The task is to find which of 11 crystals that contain zirconium reaches a band gap of 0.469 eV ±0.100 eV. Candidates are run one by one with vdW-DF-cx in SIESTA. The crystal structures used here were relaxed with PBEsol first.

Each candidate's mean atomic mass is known in advance:

```
candidate,mean atomic mass (u)
ZrO2 (Pca2_1),41.07
ZrS2 (P2_1/c),51.78
Zr2HfN3 (P-3m1),67.16
Ba2Zr2Ge3O12 (R-3),45.63
ZrO2 (Pbca),41.07
Ca2ZrSnO6 (P4/mmm),38.61
ZrHfN2 (I4_1/amd),74.43
BaSrZr2O6 (Cmmm),50.34
ZrPt3Si3Ge (Pm),104.17
ZrTiO4 (P2_1),33.85
ZrWO5 (I4mm),50.72
```

The choice uses a trend from earlier results for crystals that contain zirconium: where the mean atomic mass is higher, the band gap is mostly smaller. Starting with BaSrZr2O6: 3.101 eV. Too high. A higher mean atomic mass should help, so ZrHfN2 (74.43 u) comes next and yields 0.000 eV. A linear estimate from the last two points gives a mean atomic mass of about 70.79 u. Zr2HfN3 (67.16 u) is nearest and gives 0.000 eV. As the value fell short of the target, ZrS2, whose mean atomic mass is lower at 51.78 u, was calculated next and gave 0.474 eV. So this one matches 0.469 eV, and the search ends here.